For BaSrZr2O6 (Pmm2), the question was at which strain along [100] under uniaxial stress its volume per atom would equal 14.88 Å³, within 0.01 Å³. It was answered with PET-OMat-S calculations run in UPET. The calculations could be set up only at the following settings: -3, -2, -1 and 0 %.

The first calculation was done at -3 % and gave 14.71 Å³. At this point the result was too low. It is known that stretching a crystal usually gives it more volume, so the search moved to -2 %. This gave 14.75 Å³. The direction was right, but the target was not yet reached, so -1 % came next and gave 14.80 Å³. A linear estimate from the last two runs put the target at about +0.6 %, so the next run was at 0 %, the closest setting available. It gave 14.88 Å³. The result matched the target of 14.88 Å³ within the tolerance, and no further runs were made.